### Searching crystals that contain bismuth for a target mean nearest-neighbour distance

The aim here is to find, among 10 crystals that contain bismuth, one with a mean nearest-neighbour distance of 3.305 Å to within 0.040 Å. Each candidate gets its own PBEsol calculation in VASP 6.6.1, one after the other. Below is the mean atomic mass for every candidate, known before the search starts.

| candidate | structure | mean atomic mass (u) |
|---|---|---|
| Ga4BiSb3 | P-43m | 106.6 |
| Sr2ScBiO6 | R-3 | 52.5 |
| ZnBiS | Pnma | 102.1 |
| GaTl5Bi6 | I4/mmm | 195.5 |
| InBi | P4/nmm | 161.9 |
| KGe2BiO6 | I-42m | 48.9 |
| Ca2AgBiO4 | Pmc2_1 | 57.6 |
| Zn4Bi2S | P4/mmm | 101.6 |
| NaLiVBiO6 | R3 | 38.6 |
| In6Au2Bi | P-3m1 | 143.5 |

We lean on earlier results for crystals that contain bismuth, in which a higher mean atomic mass mostly goes together with a larger mean nearest-neighbour distance.

Starting with In6Au2Bi, we get a mean nearest-neighbour distance of 2.874 Å. The value is too low, so we went for GaTl5Bi6, which has a higher mean atomic mass of 195.5 u. It gives 3.312 Å. That matches the target of 3.305 Å, so this crystal is our answer and the search is done.